This entry searches for the thickness of a film with (100) faces at which the minimum direct gap of MgSiO3 (C2/m) is 3.30 eV, allowing 0.01 eV. PBEsol calculations in VASP supply the values. The calculations can be set up at 5.2, 10.3, 15.5 and 20.7 Å, and at no other settings.

First run: at 15.5 Å, the value is 3.28 eV.
That is lower than wanted. A second run at 10.3 Å, to find the direction, gives 3.19 eV.
That moved away from the target. Going the other way, to 20.7 Å, gives 3.30 eV.
The run at 20.7 Å, with 3.30 eV, meets the target. Three runs were needed.